Picking one of the nitrogen-doped crystals by its substitution energy

Which of these 12 nitrogen-doped crystals has a substitution energy of 1.7 eV, within 0.2 eV? To find out, I calculate the substitution energy for one candidate at a time with r2SCAN in the unnamed code. We already have the change in volume per atom of each candidate from earlier calculations. I have listed them here:

| candidate | crystal structure | defect | change in volume (%) |
|---|---|---|---|
| HgS | zinc blende | N-doped, cell of 32 atoms | −2.887 |
| TaMoC2 | P-6m2 | N-doped, cell of 48 atoms | −0.244 |
| HfWGeC | R3m | N-doped, cell of 28 atoms | −0.221 |
| LiInO | P4/mmm | N-doped, cell of 24 atoms | 0.963 |
| Ba2NaTa3O9 | P-3m1 | N-doped, cell of 30 atoms | 0.289 |
| Cu2GeTeS2 | Imm2 | N-doped, cell of 30 atoms | −2.998 |
| MgCu2O3 | Pmmn | N-doped, cell of 48 atoms | −0.146 |
| GeO2 | P4_2/mnm | N-doped, cell of 24 atoms | 0.961 |
| GaAlP2 | R3m | N-doped, cell of 28 atoms | −4.494 |
| InCu7O4 | C2/m | N-doped, cell of 24 atoms | −1.786 |
| MgSb2O6 | P4_2/mnm | N-doped, cell of 36 atoms | 0.782 |
| HfTi3O8 | Cm | N-doped, cell of 36 atoms | 0.675 |

What helps here is that, for nitrogen-doped crystals, earlier results show a larger change in volume per atom mostly going with a higher substitution energy. I picked candidates on that basis.

The first calculation, for N-doped LiInO, gave 4.5 eV. The value is too high, so the next choice was N-doped InCu7O4, whose change in volume per atom is smaller at −1.786 %. It came out at 2.8 eV. The linear estimate from the last two results is a change in volume per atom of about −3.565 %. The remaining candidate nearest to that is N-doped Cu2GeTeS2, at −2.998 %, and it gave 2.2 eV. From the two latest results, a straight line suggests a change in volume per atom of roughly −4.008 %. Among the remaining candidates, N-doped GaAlP2 is closest with −4.494 %. Its result was 0.1 eV. To answer your question: we did not find a match. The rule guiding the search, together with what we have computed, puts the change in volume per atom of the wanted crystal somewhere from −4.494 % to −2.998 %. None of the candidates we have not yet tried lies in that window. The nearest result was that of N-doped Cu2GeTeS2, with 2.2 eV.